The uniaxial stress of Ta3Si (P4_2/n) should come to 3.1 GPa, within 0.3 GPa. The question is which strain along [001] under uniaxial stress achieves this. Runs with PET-OMAD-S in UPET 0.3.1 are used to find out. Only -1.6, -0.8, +0.8 and +1.6 % can be used. Other settings are not available for runs.

At +0.8 %, the first calculation gives 1.6 GPa. So far the result is too low. Since more stretching needs more tensile stress, the search moves to +1.6 %. That run gives 3.1 GPa. The result meets the target of 3.1 GPa within the tolerance. The search stops after two runs.